In this part we want to find which of 9 crystals that contain scandium has an effective hole mass of 2.3 mₑ, within 0.1 mₑ. The effective hole mass is calculated for one candidate at a time with mBJ in VASP. Before these calculations, the crystal structures had been relaxed with r2SCAN. Earlier calculations give us the minimum direct gap of each candidate, listed in the following table.

```
candidate	structure	minimum direct gap (eV)
Sc2AlBiO6	P-6m2	2.56
ScTaPb2O6	C2/m	3.51
KScAg4O4	I-4m2	1.95
ScNiP	half-Heusler	1.28
Sc3Al2GaN6	Pmm2	1.91
Cs2LiScCl6	R-3m	4.63
ScAl3In4N8	Pm	1.97
MgSc4ZnO8	F-43m	5.05
ScAu2BiO4	P-3m1	2.42
```

Our choice was guided by earlier results for crystals that contain scandium, where those with a larger minimum direct gap mostly also have a larger effective hole mass.

First we calculated ScNiP: 0.3 mₑ. The value is below the target, so we picked Cs2LiScCl6, which has a larger minimum direct gap (4.63 eV). Its result is 2.3 mₑ. This crystal fits the target of 2.3 mₑ, and the search ends after two runs.